## Selecting crystals that contain antimony by minimum direct gap

The search looks among 12 crystals that contain antimony for one with a minimum direct gap of 1.07 eV ± 0.07 eV. Candidates are calculated one by one with PBEsol in VASP.

The table below lists the formation energy of every candidate, taken from earlier calculations.

```
candidate    structure  formation energy (eV/atom)
ScPb2SbO6        Fm-3m                      -1.973
B5Sb2AsN2           C2                       0.236
ZnInSbTe           R3m                      -0.196
Rb2Mg2SbP         P4mm                      -0.583
Rb2CuSbBr6       P-3m1                      -1.121
InBSbP             R3m                       0.126
Al8SbAs7            Pm                      -0.377
Al5Sb3Te3         Pmm2                      -0.219
Hf2Sb2O7         Fd-3m                      -2.447
Al4Sb3As         P-4m2                      -0.168
Ba2Ca2BiSbS       I4mm                      -1.377
K4BeSb2           R-3m                      -0.324
```

The search draws on a trend seen earlier for crystals that contain antimony: a higher formation energy mostly comes with a smaller minimum direct gap.

We start with ScPb2SbO6: 2.67 eV. Since the value is above the target, the next candidate has a higher formation energy: Al4Sb3As at -0.168 eV/atom, giving 0.83 eV. From a straight line through the last two points, the target lies at a formation energy of about -0.403 eV/atom, so Al8SbAs7, the nearest remaining candidate at -0.377 eV/atom, is next and gives 1.17 eV. A straight line through the last two results puts the target at a formation energy of about -0.316 eV/atom. Of the remaining crystals, K4BeSb2 comes nearest (-0.324 eV/atom) and gives 1.07 eV. This crystal fits the requirement within the tolerance, which completes the search after four runs.